Matching a wanted formation energy within crystals of space group P-6m2 that contain tungsten

We search 15 crystals of space group P-6m2 that contain tungsten for a formation energy of 0.169 eV/atom, within 0.040 eV/atom, calculating one candidate at a time with PBEsol in GPAW.

Known from earlier work, the volume per atom of each candidate is shown below.

| candidate | volume per atom (Å³) |
|---|---|
| AlW6SiC4 | 12.101 |
| WMo3N4 | 9.849 |
| TiWN2 | 9.639 |
| TiAlW | 15.561 |
| VW4C5 | 10.085 |
| NbAlW | 16.418 |
| TaAl6W | 15.400 |
| NbCo6W | 11.362 |
| NbW4C5 | 10.469 |
| TaWN2 | 10.341 |
| TaWMo2C4 | 12.059 |
| TaCu6W | 12.814 |
| TaW4C5 | 10.481 |
| WMoB4 | 9.041 |
| TaAlW | 16.556 |

For crystals of space group P-6m2 that contain tungsten, previous calculations show a trend: the volume per atom and the formation energy mostly rise together. A larger volume per atom therefore suggests a higher formation energy. The calculation for WMo3N4, the first candidate, gives -0.582 eV/atom. To raise the result, we choose TaAl6W, whose volume per atom of 15.400 Å³ is larger. The calculation gives -0.042 eV/atom. This is too low, so a crystal with a larger volume per atom is next: TaAlW, with 16.556 Å³. It gives 0.222 eV/atom. The last two results, joined by a straight line, reach the target at a volume per atom of about 16.324 Å³. Next comes NbAlW, the closest left at 16.418 Å³, which gives 0.175 eV/atom. The search stops here, since this crystal meets the requirement. It took four runs.